We have 11 crystals that contain tellurium. We want one with a minimum direct gap of 1.68 eV, give or take 0.06 eV. Each candidate is calculated in turn, using HSE06 in VASP. The crystal structures were relaxed beforehand, with PBE. We already know the mean atomic mass for every candidate. Here it is:

```
candidate	mean atomic mass (u)
Pb5Te4S (I4/mmm)	157.85
LiGaTe2 (I-42d)	82.97
NaBiTeSe (R3m)	109.64
Ba2ZnTeO6 (Fm-3m)	56.36
CaTiTeO2 (P4/mmm)	49.51
Cd6TeSe5 (P3m1)	99.74
CdSnTeS (R3m)	97.69
BeCdHgTe3 (P3m1)	117.47
Pb5Te3SeS (I4mm)	152.98
B2Te5 (I4/m)	94.23
K3GaTe3 (P2_1/c)	81.40
```

Among crystals that contain tellurium, a higher mean atomic mass mostly goes with a smaller minimum direct gap. This guides our choice.

Our first calculation is for LiGaTe2. It gives 2.37 eV.

Since the value exceeds the target, the next candidate should have a higher mean atomic mass. This is BeCdHgTe3, at 117.47 u, which yields 1.10 eV.

A linear estimate from the last two results points to a mean atomic mass near 101.71 u. The closest remaining candidate is Cd6TeSe5, with 99.74 u. Its result is 0.85 eV.

Cd6TeSe5 did not behave as the rule of thumb predicts. Its result lies further from the target. So more than the mean atomic mass is at play. On to the next step. Since the value is too low, a crystal with a lower mean atomic mass is chosen next. This is B2Te5, with 94.23 u, and it gives 1.68 eV.

That is our crystal. In total we made four runs.